# Search among crystals of three elements for a target minimum direct gap

Among 10 crystals of three elements, one with a minimum direct gap of 1.6 eV, within 0.2 eV, was sought. Each candidate was calculated in turn with r2SCAN+rVV10 in the unnamed code. The mean nearest-neighbour distance of each candidate was known from earlier calculations and is listed below.

<table>
<tr><th>candidate</th><th>mean nearest-neighbour distance (Å)</th></tr>
<tr><td>Ga6AsN5 (R32)</td><td>1.8949</td></tr>
<tr><td>Ca2PbO4 (Pbam)</td><td>2.2150</td></tr>
<tr><td>SiGeO4 (P6_3mc)</td><td>1.6199</td></tr>
<tr><td>ZrSnS4 (P2/m)</td><td>2.5563</td></tr>
<tr><td>WMoS4 (Pmma)</td><td>2.4020</td></tr>
<tr><td>Lu2Si2O7 (C2/m)</td><td>1.7285</td></tr>
<tr><td>Ge7SnSe8 (Cm)</td><td>2.5638</td></tr>
<tr><td>WMoTe4 (Cm)</td><td>2.7208</td></tr>
<tr><td>TaAlO4 (Pc)</td><td>1.8625</td></tr>
<tr><td>LaY3O6 (P3m1)</td><td>2.3061</td></tr>
</table>

Among crystals of three elements, a larger mean nearest-neighbour distance mostly went with a smaller minimum direct gap in earlier results, and the search made use of this. First, Lu2Si2O7 was calculated, giving 5.2 eV. The value exceeded the target, so the search moved to a larger mean nearest-neighbour distance, taking WMoS4 (2.4020 Å). It gave 1.7 eV. This was the crystal that had been looked for, and the search ended after two runs.